## Finding the strain along [110] under uniaxial stress that gives SiO2 (rutile) a desired maximum zone-centre phonon frequency without LO shift

Calculations with PBE in the unnamed code are used to determine the strain along [110] under uniaxial stress at which SiO2 (rutile) reaches a maximum zone-centre phonon frequency without LO shift of 884.8 cm⁻¹, allowing a deviation of 2.0 cm⁻¹. Calculations are available only at -1.2, 0, +1.2 and +2.4 %, so the answer can be given only in terms of these settings.

A first calculation at 0 % gives a value of 904.1 cm⁻¹.

This value is above the target, and to find out which way to proceed a second run is made at +1.2 %, which gives 893.3 cm⁻¹.

A linear estimate based on the last two runs puts the target near +2.1 %. Since the closest setting available is +2.4 %, the run is made there, with a result of 884.6 cm⁻¹.

No further calculation is required, as this result already lies within the tolerance.